Which of 13 crystals of space group P-3m1 has a maximum zone-centre phonon frequency without LO shift of 363.60 cm⁻¹, within 20.00 cm⁻¹? Maximum zone-centre phonon frequency without LO shift is calculated one candidate at a time with MACE-MPA-0 in MACE 0.3.16.

Each candidate already has a calculated volume per atom, listed below.

| candidate | volume per atom (Å³) |
|---|---|
| Y2SO2 | 16.711 |
| Hf5NbN6 | 11.555 |
| MnFeTe2 | 20.781 |
| Ni2Ru3 | 13.936 |
| Zr3HfRu2N6 | 11.722 |
| YScAl2O6 | 11.310 |
| RuMo2Si6 | 14.872 |
| Sr3Hf2SnO9 | 14.029 |
| Pb4Bi2O9 | 17.105 |
| GaInFe2O6 | 11.720 |
| Ba2MnSiS6 | 22.604 |
| Ti4In2BO | 15.251 |
| Al2O3 | 10.051 |

For crystals of space group P-3m1, earlier results link a larger volume per atom mostly to a lower maximum zone-centre phonon frequency without LO shift, which guides the next choice.

Run 1 is GaInFe2O6, with maximum zone-centre phonon frequency without LO shift at 523.80 cm⁻¹.

To bring the result down, RuMo2Si6 was tried, having a larger volume per atom of 14.872 Å³. It gives 378.02 cm⁻¹.

This crystal lies within tolerance of the target, and the search is complete.